A series of MACE-MPA-0 calculations with MACE was used to identify the strain along [100] under uniaxial stress at which the volume per atom of Sr3Ru2O7 (I4/mmm) comes to 13.46 Å³, within 0.01 Å³. Calculations are available only at the following settings: -2, -1, 0, +1 and +2 %.

The first run, at 0 %, gives 13.50 Å³. It is known that stretching a crystal usually gives it more volume. As the value so far was too high, the search moved to -1 %, where the result was 13.46 Å³. The result is within the tolerance, so no further runs were required.